The thickness of a film with (110) faces at which the band gap of InN (zinc blende) attains 0.441 eV, within 0.040 eV, was located by means of PBEsol calculations in Quantum ESPRESSO 7.5. Runs are available at 3.5, 7.1, 10.6 and 14.1 Å and at no other settings.

The first calculation, at 7.1 Å, gave 0.632 eV. With the value too high and only one run available, the direction was uncertain, so a second calculation was carried out at 10.6 Å. It gave 0.415 eV. With this value inside the tolerance, the search was concluded.